Dependence of the density of Bi (Pm-3m) on pressure

The aim is to find the pressure at which the density of Bi (Pm-3m) reaches 10.048 g/cm³, within 0.030 g/cm³. Calculations with PBE in VASP 6.6.1 are used to answer this. Because the runs were restricted to 0, 1, 2 and 3 GPa, intermediate settings are not considered here.

The search begins at 0 GPa, where the result is 9.859 g/cm³. Given that pressure raises the density, and that the present value is too low, the setting 1 GPa follows. Its result is 10.065 g/cm³. That value is acceptable, and the search is complete.